Screening crystals that contain bromine for a wanted minimum direct gap

We are looking among 12 crystals that contain bromine for one with a minimum direct gap of 4.410 eV, to within 0.100 eV. Each candidate is calculated separately with WC in Quantum ESPRESSO 7.5.

For each candidate, the volume per atom is known from earlier calculations and is given in the following table.

| candidate | volume per atom (Å³) |
|---|---|
| BaSrBrN (R3m) | 26.009 |
| NaBr (rock salt) | 26.346 |
| NaAgBrF (R3m) | 19.111 |
| RbBr (rock salt) | 40.476 |
| NaAgBrCl (R3m) | 22.881 |
| KBr (rock salt) | 35.559 |
| NaAgIBr (R3m) | 27.290 |
| La2Br3F3 (P-6) | 21.385 |
| La2Br3Cl3 (P-6) | 27.934 |
| In4I2BrCl (Cm) | 32.012 |
| CsBr (rock salt) | 46.959 |
| AgBr (rock salt) | 22.884 |

Earlier results for crystals that contain bromine show that those with a larger volume per atom mostly have a larger minimum direct gap. We use this to guide the choice among the candidates.

1. Our first calculation is for NaAgIBr: 1.879 eV.
2. That is too low, so next we take a crystal with a larger volume per atom: CsBr, whose volume per atom is 46.959 Å³. It gives 4.423 eV.

That is close enough to 4.410 eV, and this crystal is the one we were after.